Which of 14 crystals of three elements has a density of 7.49 g/cm³, within 0.20 g/cm³? We calculated the density one candidate at a time with PET-OMAD-S in UPET. The candidates and their known mean atomic mass are as follows.

```
candidate,mean atomic mass (u)
KNaCl2 (R-3m),33.25
InBO3 (R-3c),34.73
Si6GeC5 (Cm),25.10
Cd3Cu3P4 (P-42m),65.18
SnPbSe2 (P4/nmm),120.96
Cs2Mg5Sn3 (I4/mmm),74.35
BaAl2In2 (Imm2),84.19
SiGe2Pb3 (P3m1),132.49
TaCuSe3 (Amm2),96.28
TaW2Mo (Pmmm),161.15
SnPbTe2 (P4/nmm),145.28
GaAlP2 (I-42d),39.66
SrSnTe2 (P4/mmm),115.38
AlInTe3 (P6_3/mmc),104.92
```

In earlier results for crystals of three elements, the density was mostly higher where the mean atomic mass was higher. The search uses this as a guide.

Starting with AlInTe3, we obtain 5.65 g/cm³. The result is under the target, so the next choice was SiGe2Pb3, with its higher mean atomic mass of 132.49 u. It gives 7.10 g/cm³. Joining the last two results by a straight line suggests a mean atomic mass of roughly 139.91 u. The closest remaining candidate is SnPbTe2, at 145.28 u, which yields 7.48 g/cm³. At 7.48 g/cm³, SnPbTe2 meets the target, which completes the search.